### Search among crystals that contain niobium for a target formation energy

We searched 13 crystals that contain niobium for one with a formation energy of −0.814 eV/atom (within 0.100 eV/atom). Candidates were calculated one after another with PBEsol in VASP. Values of mean nearest-neighbour distance for all candidates were available from earlier calculations:

<table>
<tr><th>candidate</th><th>structure</th><th>mean nearest-neighbour distance (Å)</th></tr>
<tr><td>TiNb3</td><td>P2/m</td><td>2.7949</td></tr>
<tr><td>HfNbSn2O6</td><td>P4/mmm</td><td>2.1826</td></tr>
<tr><td>BaNb2PbO6</td><td>P4/mmm</td><td>2.1945</td></tr>
<tr><td>HfNb2VC4</td><td>R3m</td><td>2.1870</td></tr>
<tr><td>ScNbGe2O8</td><td>I-4</td><td>1.8305</td></tr>
<tr><td>NbRu3</td><td>Cu3Au type</td><td>2.7224</td></tr>
<tr><td>Hf5NbAl2C4</td><td>P3m1</td><td>2.3432</td></tr>
<tr><td>Nb3Au4</td><td>I4/mmm</td><td>2.8218</td></tr>
<tr><td>ZrHf2NbSi4</td><td>Pmm2</td><td>2.6561</td></tr>
<tr><td>Hf2Nb2RuN5</td><td>R3m</td><td>2.1752</td></tr>
<tr><td>Nb2Mn2O7</td><td>C2/m</td><td>1.8952</td></tr>
<tr><td>NbAlCu2</td><td>Heusler</td><td>2.6162</td></tr>
<tr><td>NbAl10W</td><td>R-3</td><td>2.7141</td></tr>
</table>

Earlier results had shown that, for crystals that contain niobium, the mean nearest-neighbour distance and formation energy mostly rise together, a larger mean nearest-neighbour distance going with a higher formation energy. This informed the choice.

The first candidate was Nb2Mn2O7, and its formation energy came out as −2.241 eV/atom. The value was below the target. We moved to a larger mean nearest-neighbour distance and took Hf5NbAl2C4 (2.3432 Å), which gave −0.832 eV/atom. The result was within the tolerance, and the search ended with this crystal.